This brief seeks the pressure that brings the density of BaNaNbBiO6 (F-43m) to 6.431 g/cm³ within 0.030 g/cm³, using CHGNet 0.3.0 in the chgnet package. Runs can be performed only at 0, 4, 8, 12 and 16 GPa.

At 0 GPa, the first result is 6.060 g/cm³. Because pressure raises the density, a value that is too low points towards 8 GPa. That setting yields 6.429 g/cm³. That meets the target of 6.431 g/cm³ within the tolerance, and the search stops after two runs.